## Strain along [001] under uniaxial stress required for a given band gap in AlGa2InP4 (P-4m2)

The strain along [001] under uniaxial stress at which AlGa2InP4 (P-4m2) attains a band gap of 1.32 eV, within 0.01 eV, is sought through calculations with PBE in PySCF 2.15.1. The crystal structures were relaxed beforehand with PBEsol. Results are available solely for 0, +1.5, +3 and +4.5 %.

Run one, at 0 %, gives 1.44 eV. Since the result at the extreme setting was already too high, the search continues on the one remaining side with +1.5 %, which gives 1.39 eV.

A straight line through the last two runs reaches the target at about +3.6 %, and the nearest available setting, +3 %, gives 1.32 eV. The result matches the target of 1.32 eV within the tolerance, so the search ends after three runs.